Using PBEsol in SIESTA, we calculate the band gap of Si5SnC6 (Cm) at several settings of the share of Si replaced by Ge, looking for the one that gives 0.863 eV within 0.030 eV. The structures used here were relaxed beforehand with r2SCAN, another method. Runs are available at 0, 20, 60, 80 and 100 % and at no other settings.

Starting at 60 %, the calculation returns 1.096 eV. We are above the target, so we need a second point to see the trend. At 20 % we get 0.884 eV. We are now close enough to the target of 0.863 eV, and the search is complete after two runs.